The task is to determine the thickness of a film with (001) faces that brings the electron affinity of NaClO4 (Cmcm) to 2.059 eV ± 0.006 eV, by calculations with PBEsol in VASP. Results can be obtained at 3.6, 7.1, 10.7 and 14.2 Å, but not at intermediate settings.

At 3.6 Å, the starting point, the result is 1.907 eV. A value too low at the extreme setting leaves settings on one side only. Of these, 10.7 Å comes next. Its result is 2.076 eV.

The results at 3.6 Å and 10.7 Å bracket the target, so the next run is at 7.1 Å, between them. It yields 2.062 eV. This is within the tolerance, and the search ends.